Our target is a density of 4.631 g/cm³ for ZrO2 (I4_1/amd), with a tolerance of 0.010 g/cm³. The setting we vary is the biaxial strain in the (001) plane, and each run uses rigid-ion Morse in LAMMPS. In this workflow the setting can take the values -1.5, 0, +1.5 and +3 % and nothing in between.

Our first setting is +1.5 %. The result is 4.714 g/cm³. The current value is too high. Since stretching a crystal usually lowers its density, the next setting has to lie on the side that corrects this, which is +3 %. It gives 4.631 g/cm³. That is close enough to 4.631 g/cm³ to fall within the tolerance, and the search stops after two runs.